### Selection of crystals that contain manganese with a given volume per atom

This section looks for a volume per atom of 18.93 Å³, to within 0.60 Å³, among 14 crystals that contain manganese. The volume per atom of each candidate is computed separately with PBE in VASP 6.6.1.

The following table lists the mean atomic mass of each candidate, which is already available.

```
candidate,structure,mean atomic mass (u)
Nd3Mn6Al2,I-42m,74.2
MnCd3,P4/mmm,98.0
Mn3Al4Si2,C2,36.5
ZrTaMn,Imma,109.0
MnCr3Ni2B4,Cmcm,37.2
MnFeCo6,P4/mmm,58.0
Mn4RhIr3Si4,Pm,84.3
Mn3Ni3Sn2,Pm,72.3
Mg2Mn2AuRu,P6_222,76.1
Mn3Zn2CdTe6,P312,97.8
MnFe6Co,Pmm2,56.1
Zr6Mn7Al16,Fm-3m,47.0
PrMnPb,Pnma,134.3
NdMnSi3,P6_3/mmc,56.7
```

Among crystals that contain manganese, a higher mean atomic mass has mostly gone with a larger volume per atom in earlier results, and the search uses this as a guide.

1. We start with Mn3Al4Si2, which gives 12.62 Å³.
2. The result falls short of the target. The next candidate therefore has a higher mean atomic mass: Mn3Ni3Sn2 (72.3 u), which gives 14.20 Å³.
3. This is too low, so a crystal with a higher mean atomic mass is next: MnCd3, with a mean atomic mass of 98.0 u. It gives 19.86 Å³.
4. A straight line through the last two results puts the target at a mean atomic mass of about 93.8 u. Of the remaining candidates, Mn3Zn2CdTe6 comes nearest (97.8 u) and gives 25.06 Å³.
5. Mn3Zn2CdTe6 does not follow the expected trend: its result moved away from the target. Other factors besides the mean atomic mass matter, and further candidates are calculated. Being above the target, this calls for a lower mean atomic mass. Nd3Mn6Al2, at 74.2 u, gives 18.99 Å³.

With a result inside the tolerance, this is the crystal sought, found after five runs.